We look for the share of Ni replaced by Zn that brings the bulk modulus of TiNi4SiO8 (F-43m) to 139.4 GPa, within 2.0 GPa, using CHGNet 0.3.0 calculations in the chgnet package. Only the settings 25, 50, 75 and 100 % are available for calculation.

The first run, at 25 %, gives 135.6 GPa. No setting lies past the first one, and that first run gives a value that is too low. The search therefore turns to the remaining side and tries 50 %, which produces 146.3 GPa. The search ends without a match. Settings 25 % and 50 % sit next to each other and their results enclose the target of 139.4 GPa, but each falls outside the tolerance. The best available is 25 %, giving 135.6 GPa. Interpolating linearly between the two puts the target at roughly 34 %.